## Finding the biaxial strain in the (010) plane that gives ZrTiH2 (Pmmm) the wanted strain normal to the plane

We're searching for the biaxial strain in the (010) plane that gives ZrTiH2 (Pmmm) a strain normal to the plane of 1.421 %, plus or minus 0.200 %, by running PET-OMAD-S in UPET at several settings. We can only run the calculation at a fixed set of settings, namely -2, -1, +1 and +2 %.

The first run, at +1 %, gives -1.102 %. The value so far is too low. We know that a crystal that is stretched in a plane usually gets thinner across it, so the next setting should lie on the side that corrects this. That points to -2 %, which gives 2.621 %. A straight line through the last two results hits the target at roughly -1.0 %. The nearest setting to that is -1 %, which gives 1.426 %. That's close enough to 1.421 %: -1 % gives 1.426 %, and we needed three runs.